Which of 10 films with (110) faces that contain germanium has an ionisation energy of 4.61 eV, within 0.20 eV? Candidates are calculated one at a time with r2SCAN in GPAW.

Earlier calculations provide the band gap for all candidates, as listed below.

```
candidate     crystal structure              film  band gap (eV)
Ga2GeS(110)               I-42d            15.8 Å          1.227
Mg2Ge(110)         antifluorite            13.5 Å          0.647
CdGeP2(110)               I-42d             6.1 Å          0.824
GeO2(110)                 I-42d             9.0 Å          2.926
SiGe(110)           zinc blende  11.7 Å, H-capped          1.220
SiGe2Sn(110)              I-42d   8.4 Å, H-capped          1.407
Si3Ge(110)                 Pmma   6.9 Å, H-capped          2.093
SiGeO4(110)              C222_1            10.0 Å          4.470
Si2GeC(110)               I-42d             3.5 Å          0.879
Ge(110)                    Ia-3   9.8 Å, H-capped          0.220
```

For films with (110) faces that contain germanium, earlier results indicate that the ionisation energy is mostly higher when the band gap is larger. This rule guided the next choice.

The first candidate is GeO2(110), with an ionisation energy of 8.48 eV. The value is above the target, and Ge(110), with a smaller band gap of 0.220 eV, is tried next. It gives 4.40 eV. A straight line through the last two results puts the target at a band gap of about 0.359 eV. Of the crystals left, Mg2Ge(110) comes nearest, at 0.647 eV, and gives 3.98 eV. Contrary to the rule of thumb, Mg2Ge(110) gives a value further from the target, so band gap is not the only factor. Because the result is too low, SiGe(110) is calculated next, as its band gap of 1.220 eV is larger. It gives 4.60 eV. SiGe(110) gives 4.60 eV and meets the target after four runs.